## Which value of the share of Pb replaced by Cd gives Pb2SeS (P4/mmm) the wanted lattice parameter a

This section finds the share of Pb replaced by Cd that gives Pb2SeS (P4/mmm) a lattice parameter a of 3.9417 Å, within 0.0200 Å. All runs used r2SCAN as implemented in VASP 6.6.1. Only 0, 25, 50, 75 and 100 % are available as settings for the runs.

The run at 25 % gives 4.2266 Å.
The value exceeds the target. A second run at 75 % gives 4.0493 Å.
The step was in the right direction but too short. A run at 100 % gives 3.9473 Å.
This meets the target within the tolerance. The search required three runs.